# Share of Ge replaced by Si needed for a chosen lattice parameter c in PdWGe (P-62m)

At which share of Ge replaced by Si does the lattice parameter c of PdWGe (P-62m) reach 3.841 Å, within 0.004 Å? We answer this with PET-OMat-S calculations in UPET 0.3.1. The available settings are 0, 33.3, 66.7 and 100 %. No other settings can be run.

Starting at 33.3 % yields 3.890 Å. That is too high. We need a second point to see the trend and choose 0 %. The result is 3.911 Å. The value moved the wrong way, so we try 100 % on the other side. The result is 3.829 Å. The results at 33.3 % and 100 % bracket the target. The run at 66.7 %, in between, gives 3.840 Å. The value is close enough. The search ends after four runs.